Selection among crystals of four elements of a crystal with a prescribed effective electron mass

The aim is to identify, among 13 crystals of four elements, one with an effective electron mass of 0.55 mₑ within 0.02 mₑ. The candidates are calculated one after the other with SOGGA in VASP 6.6.1. Values of the band gap are available from earlier calculations for all candidates and are summarised in the following table.

| candidate | band gap (eV) |
|---|---|
| NaGa2AgSe4 (I-4) | 0.97 |
| MgZn2SeS2 (I-4m2) | 1.95 |
| Ba2ScBiO6 (R-3) | 1.96 |
| Sr2ScBiO6 (R-3) | 2.21 |
| LaYV2O8 (I-4) | 2.78 |
| Al3GaIn2N6 (P3m1) | 0.71 |
| Zn2BeSeS2 (I-4m2) | 2.35 |
| NaGa2AgTe4 (I-4) | 0.75 |
| Mg2Zn3TeSe4 (R3m) | 0.49 |
| YSc2InN4 (P4/mmm) | 0.39 |
| Hf2SiGeO8 (I-4m2) | 4.85 |
| Zn3HgSeS3 (R3m) | 1.02 |
| CaCu2GeSe4 (I-42m) | 0.65 |

In earlier results for crystals of four elements, the effective electron mass mostly rises with the band gap, a larger band gap going with a larger effective electron mass. This trend guides the selection.

As the first candidate, Al3GaIn2N6 is taken. Its effective electron mass comes out as 0.17 mₑ.

Since the value falls short of the target, a candidate with a larger band gap is chosen, namely MgZn2SeS2 (1.95 eV). The calculation yields 0.17 mₑ.

To raise the result, a crystal with a larger band gap is required, and LaYV2O8, with 2.78 eV, is selected. It gives 1.98 mₑ.

A straight line through the last two points meets the target at a band gap of about 2.12 eV. The candidate nearest to this among those left is Sr2ScBiO6 (2.21 eV), which gives 0.63 mₑ.

This result is too high, so a crystal with a smaller band gap is taken next: Ba2ScBiO6, with a band gap of 1.96 eV. It gives 0.54 mₑ.

Since this value lies within the tolerance, the crystal is identified as the one that was sought, five runs having been made in all.